Which of 8 crystals that contain nitrogen has a mean nearest-neighbour distance of 2.24 Å, within 0.01 Å? We calculate the mean nearest-neighbour distance for one candidate at a time with r2SCAN in VASP.

The mean atomic mass is already known for each candidate.

| candidate | structure | mean atomic mass (u) |
|---|---|---|
| Al4In6As2P7N | Pm | 58.9 |
| YSc4In3N8 | Pm | 45.3 |
| ZrHfRu2N4 | P2/m | 66.0 |
| YScAlN3 | Amm2 | 33.8 |
| CdSiN2 | P-6m2 | 42.1 |
| Ba6LiBiN2 | P-6m2 | 106.8 |
| ZrHfN2 | Pmma | 74.4 |
| AlGaIn4N6 | P3 | 53.3 |

For crystals that contain nitrogen, earlier results show that a higher mean atomic mass mostly goes with a larger mean nearest-neighbour distance. This guides the choice.

First comes AlGaIn4N6, with a result of 2.01 Å.

The value is too low. Next comes ZrHfN2, whose mean atomic mass is higher, at 74.4 u. It gives 2.28 Å.

A linear estimate from the last two points gives a mean atomic mass of about 71.3 u. Of those left, ZrHfRu2N4 comes nearest, with 66.0 u. It gives 2.19 Å.

After three runs, no crystal reached the target of 2.24 Å. The results and the search rule point to a mean atomic mass between 66.0 u and 74.4 u. None of the untried candidates falls there. The closest was ZrHfN2, with 2.28 Å.